Candidates are 9 crystals that contain palladium. Want Young's modulus at 42.90 GPa, within 5.00 GPa. PBEsol in VASP 6.6.1, one at a time.

The table lists the volume per atom for each candidate. These values come from earlier calculations.

```
candidate  structure  volume per atom (Å³)
HfAlPd2       P4/mmm                 15.60
Cs2PdF6        Fm-3m                 19.85
PdPtTe4       P2_1/c                 23.78
PdSe       rock salt                 17.59
V3Pd2         I4/mmm                 13.60
AuPdSn        I4/mmm                 18.50
Li3ScPd4       Im-3m                 14.02
SrPd2Si2      I4/mmm                 18.12
PdPtAs4       P2_1/c                 17.86
```

Earlier results on crystals that contain palladium: as the volume per atom rises, the Young's modulus mostly falls. A larger volume per atom usually means a lower Young's modulus. This guides which candidate to try.

Started with HfAlPd2. Got 113.58 GPa. Too high. Next comes Cs2PdF6, whose volume per atom is larger at 19.85 Å³. Its result is 18.81 GPa. Linear estimate: volume per atom near 18.77 Å³. Nearest remaining candidate is AuPdSn, at 18.50 Å³. Got 80.04 GPa. Search stopped. The results so far and the search rule say the wanted crystal should have a volume per atom between 18.50 Å³ and 19.85 Å³. No untried candidate falls in that range. Closest result: Cs2PdF6, with 18.81 GPa.